**Finding a target volume per atom among crystals of space group P-4m2**

The question was which of 11 crystals of space group P-4m2 had a volume per atom of 33.54 Å³, within 0.80 Å³. We calculated the volume per atom one candidate at a time, with PBE in the unnamed code.

The mean atomic mass was already known for every candidate. It is listed below.

| candidate | mean atomic mass (u) |
|---|---|
| B2BiP | 65.4 |
| AgBr2 | 89.2 |
| Zn5CdO6 | 44.6 |
| B2SbAs | 54.6 |
| Cd4SeS3 | 78.1 |
| B3N | 11.6 |
| Ca2Se | 53.0 |
| Cd2SeO | 79.9 |
| B2BiAs | 76.4 |
| ZnCd5S6 | 68.3 |
| B2BiSb | 88.1 |

Earlier results for crystals of space group P-4m2 showed a pattern. Those with a higher mean atomic mass mostly had a larger volume per atom. This guided the choice.

1. A first calculation on B3N gave a volume per atom of 6.73 Å³.
2. Below the target. A crystal with a higher mean atomic mass was needed. We took B2BiAs (76.4 u), which gave 17.17 Å³.
3. The result was below the target. We chose AgBr2, whose mean atomic mass was higher at 89.2 u. It gave 33.45 Å³.

This crystal met the target of 33.54 Å³. The search ended.